At what biaxial strain in the (0001) plane is the density of ZrSnSe3S (P3m1) equal to 5.249 g/cm³, within 0.010 g/cm³? We settle this with SevenNet-l3i5+D3(BJ) calculations in SevenNet. In this set of calculations, runs are possible at -2.4, -1.2, 0, +1.2 and +2.4 % and nowhere in between.

At 0 %, the first result is 5.371 g/cm³. We are too high at the moment. Recall that stretching a crystal usually lowers its density. Following that, we try +1.2 % next, which gives 5.307 g/cm³. Drawing a straight line through the last two results, we expect the target at about +2.3 %. At +2.4 %, the nearest setting we can use, the result is 5.245 g/cm³. That is within the tolerance, so the search ends here after three runs.